### Finding the pressure that gives AlBN2 (P-6m2) the lattice parameter c we want

The question was at which pressure the lattice parameter c of AlBN2 (P-6m2) reaches 6.506 Å, within 0.030 Å. I answered it with PBE+D3(BJ) calculations in VASP. Runs are possible at 0, 1.5, 3 and 4.5 GPa and at no setting in between.

The first run, at 0 GPa, gave 6.827 Å. With the current value too high, and given that pressure usually shortens the lattice parameters, the sensible next step was 1.5 GPa. It produced 6.512 Å. This lands close enough to the target of 6.506 Å, and the search ended after two runs.